## Matching a desired work function across films with (10-10) faces that contain carbon

We seek, among 9 films with (10-10) faces that contain carbon, a crystal whose work function equals 5.68 eV to within 0.03 eV, calculating the work function of each candidate in turn with VASP using r2SCAN.

As a starting point, the mean nearest-neighbour distance of every candidate is available from earlier calculations, and these values are given in the following table.

| candidate | crystal structure | film | mean nearest-neighbour distance (Å) |
|---|---|---|---|
| Hf2TiC3(10-10) | P-3m1 | 5.5 Å | 2.069 |
| Zr2TaC3(10-10) | P-3m1 | 11.2 Å | 2.191 |
| TiMoC2(10-10) | R-3m | 3.5 Å | 2.033 |
| Sc2CO(10-10) | R-3m | 3.7 Å | 2.093 |
| Ta2NbC3(10-10) | P-3m1 | 5.4 Å | 2.038 |
| LiC6(10-10) | P6/mmm | 7.5 Å | 1.484 |
| Ta2C(10-10) | CdI2 type | 8.0 Å | 2.145 |
| Nb6C5N(10-10) | P-31m | 13.8 Å | 2.173 |
| HfTi2CN2(10-10) | P-3m1 | 10.7 Å | 2.066 |

The choice of candidates was guided by earlier results for films with (10-10) faces that contain carbon, in which a larger mean nearest-neighbour distance is mostly accompanied by a smaller work function.

Hf2TiC3(10-10) is taken as the first candidate and yields 3.77 eV.

Because the last value is too low, LiC6(10-10) is chosen next for its smaller mean nearest-neighbour distance of 1.484 Å, yielding 5.69 eV.

This crystal is therefore the one that was sought, and the search ended there.